Among 10 crystals of space group P2, which one has a mean nearest-neighbour distance of 1.9485 Å, to within 0.0100 Å? Candidates are calculated one after the other with rigid-ion Morse in LAMMPS.

The known values of mean atomic mass for the candidates are given below.

```
candidate    mean atomic mass (u)
ZrTi3O8                      30.2
ZrTiGe2O8                    34.4
ZrTi2GeO8                    32.3
Zr2TiSi3O12                  28.1
GeSn3O8                      46.4
ZrSiSnO6                     37.1
Li2ZnSiGeO6                  25.1
SiGe3O8                      31.2
TiSiO4                       23.3
SnSiO4                       35.1
```

The selection of candidates is guided by earlier results for crystals of space group P2, in which a higher mean atomic mass mostly goes with a larger mean nearest-neighbour distance.

The search begins with SnSiO4. Its mean nearest-neighbour distance is calculated to be 1.6875 Å.

This is too low, so a crystal with a higher mean atomic mass is chosen next: GeSn3O8, with a mean atomic mass of 46.4 u. It gives 1.9536 Å.

This is the crystal that was sought, and the search concludes here.